## GaP (zinc blende): finding the right pressure for a target minimum direct gap

Take GaP (zinc blende). Which pressure gives it a minimum direct gap of 2.50 eV, to within 0.10 eV? We'll find out by running PBEsol in the unnamed plane-wave code. The choices are -2, -1, 0, 0.9, 2.1, 4.5, 9, 15, 22.5 and 30 GPa. Those are the only settings we can run.

First run: 0 GPa. Result: 1.80 eV. That's too low. One run doesn't tell us which way to go. So we try 9 GPa next. It gives 2.53 eV. Close enough to 2.50 eV. We can stop.